# Reaching a chosen volume per atom in Ta3AlC2 (P6_3/mmc) by adjusting biaxial strain in the (10-10) plane

For Ta3AlC2 (P6_3/mmc), we search for the biaxial strain in the (10-10) plane that yields a volume per atom of 13.9 Å³, allowing a deviation of 0.1 Å³. Each trial is a calculation with PET-OMat-S in UPET. The calculations, however, can only be carried out at -2.4, -1.2, 0, +1.2 and +2.4 %, and at no other settings.

The search opens with a run at 0 %, and the result is 13.4 Å³. The result up to this point is too low. It is known that stretching a crystal usually gives it more volume, so the setting has to be shifted accordingly, and with +2.4 % the calculation gives 13.9 Å³. With this result inside the tolerance, the search stops, having taken two runs in total.